The aim of this part of the work was to locate the biaxial strain in the (0001) plane for which the density of MnB2 (P6/mmm) equals 5.76 g/cm³ within a tolerance of 0.02 g/cm³. The calculations were carried out with PBEsol in GPAW 26.7.0. Since runs are possible only at -3, -1.5, 0, +1.5 and +3 %, the answer is restricted to these values.

The search started from 0 %, which gives a value of 5.68 g/cm³. It is known that stretching a crystal usually lowers its density. As the current result was too low, this pointed to -1.5 % as the next setting, and the run there gave 5.77 g/cm³.

The result is thus within the tolerance, and the search concluded after two runs in total. If one interpolates between the runs, the target of exactly 5.76 g/cm³ is reached near -1.33 %.